We look for the share of In replaced by Al that brings the Poisson's ratio of InSe (R3m) to 0.250 within 0.001, using rev-vdW-DF2 in VASP. Runs are possible at 0, 25, 50, 75 and 100 %, and at no other setting.

We begin with 100 %. The result is 0.247. The first run uses the extreme setting and gives a value that is too low. Only settings on one side remain, so the search moves to 75 %, which gives 0.251. With this run the target 0.250 is met within the tolerance. The search is complete after two runs. Between the runs, an interpolation places the exact value of 0.250 near 81.2 %.